## Tuning of the mean nearest-neighbour distance of Ge3N4 (P6_3/m) by biaxial strain in the (0001) plane

Sought is the biaxial strain in the (0001) plane at which Ge3N4 (P6_3/m) has a mean nearest-neighbour distance of 1.827 Å, within 0.003 Å. Calculations with PBEsol in GPAW 26.7.0 are used. Only -4.5, -3, -1.5 and 0 % are supported as settings for new runs.

Starting at 0 %, the result is 1.846 Å.

It is known that stretching a crystal usually moves its atoms apart. With the current value too high, -1.5 % was therefore chosen next, and 1.833 Å was obtained.

Continuing in the same direction, a run at -4.5 % gives 1.807 Å.

The results at -4.5 % and -1.5 % bracket the target. The next run, at -3 %, gives 1.819 Å.

The target of 1.827 Å is bracketed by the adjacent settings -3 % and -1.5 %, neither of which is close enough. The best available result is therefore 1.833 Å, from -1.5 %. A straight line between the two results reaches 1.827 Å at approximately -2.1 %.